We look for a minimum direct gap of 1.81 eV, to within 0.10 eV, among 11 crystals that contain tantalum, calculating the candidates one by one with PBE in Quantum ESPRESSO. The geometries were not relaxed in this step, but earlier with LDA. The mean atomic mass needs no new calculation. The values for all candidates are these:

<table>
<tr><th>candidate</th><th>structure</th><th>mean atomic mass (u)</th></tr>
<tr><td>Li7TaO6</td><td>R3</td><td>23.3</td></tr>
<tr><td>NaLiTaNbO6</td><td>R3</td><td>40.0</td></tr>
<tr><td>Ca2ScTaO6</td><td>P4/mmm</td><td>40.2</td></tr>
<tr><td>Li2TaSbO6</td><td>R3</td><td>41.3</td></tr>
<tr><td>Ca2TaAlO6</td><td>P4/mmm</td><td>38.4</td></tr>
<tr><td>TaAlPb2O6</td><td>P4/mmm</td><td>71.8</td></tr>
<tr><td>Li7TaS6</td><td>R3</td><td>30.1</td></tr>
<tr><td>Ta2O5</td><td>I4/mmm</td><td>63.1</td></tr>
<tr><td>ScTaGe2O6</td><td>Fm-3m</td><td>46.7</td></tr>
<tr><td>Ba2ScTaO6</td><td>P4/mmm</td><td>59.7</td></tr>
<tr><td>TaAlSn2O6</td><td>P4/mmm</td><td>54.1</td></tr>
</table>

Among crystals that contain tantalum, a higher mean atomic mass has mostly gone together with a smaller minimum direct gap in earlier results. This helps us decide which candidate to try.

For the first candidate, Ca2TaAlO6, the calculation gives 2.41 eV.

The value is too high. ScTaGe2O6 has a higher mean atomic mass, namely 46.7 u, so it comes next, giving 1.80 eV.

The value agrees with the target within the tolerance, and the search is complete after two runs.